### Share of Ge replaced by Si and the lattice parameter b of Ge2SnN4 (Pm)

Calculations with PBEsol in GPAW 26.7.0 show at which share of Ge replaced by Si the lattice parameter b of Ge2SnN4 (Pm) comes to 3.20 Å, within 0.01 Å. The available settings are 0, 25, 50, 75 and 100 %. No others can be used.

First, a run at 100 %. It gives 3.07 Å. The search started from an extreme setting. That run gave a value that was too low. All remaining settings therefore lie on one side. The next choice was 75 %, which gave 3.10 Å. The step helped but was too small. Going on to 50 % gives 3.13 Å. The direction was right, the step too short. A run at 25 % goes further and gives 3.16 Å. This moved toward the target, but not far enough. We go further, to 0 %. The result is 3.20 Å. This is within the tolerance, and the search ends.